Screening crystals that contain lanthanum by minimum direct gap

A minimum direct gap of 2.66 eV, within 0.07 eV, is wanted from one of 9 crystals that contain lanthanum. Calculations with PW91 in SIESTA 5.4.2 test the candidates one after another. Before these calculations, each structure was relaxed with r2SCAN. The candidates and their known mean atomic mass are as follows.

| candidate | structure | mean atomic mass (u) |
|---|---|---|
| LaHfNO2 | I2_12_12_1 | 73 |
| LaHfNO2 | Pmma | 73 |
| LaHfNO2 | Imma | 73 |
| La2MgGeO6 | P4/mmm | 47 |
| LaYO3 | C2/m | 55 |
| La2MgTiO6 | P4/mmm | 45 |
| LaAlO3 | I4/mcm | 43 |
| La2MgSiO6 | P4/mmm | 43 |
| La2Ti2O7 | Fd-3m | 44 |

A guide for crystals that contain lanthanum: when the mean atomic mass is higher, the minimum direct gap is mostly smaller. Earlier results show this.

1. First comes LaAlO3, with a result of 3.67 eV.
2. The result exceeds the target, so a higher mean atomic mass is needed. LaYO3 has 55 u and gives 4.13 eV.
3. The result for LaYO3 went the wrong way. The mean atomic mass does not fully control the result. The search continues. We need to come down, so we choose LaHfNO2 (I2_12_12_1), whose mean atomic mass is higher, at 73 u. This gives 2.65 eV.

The target was 2.66 eV, and this crystal meets it. We stop after three runs.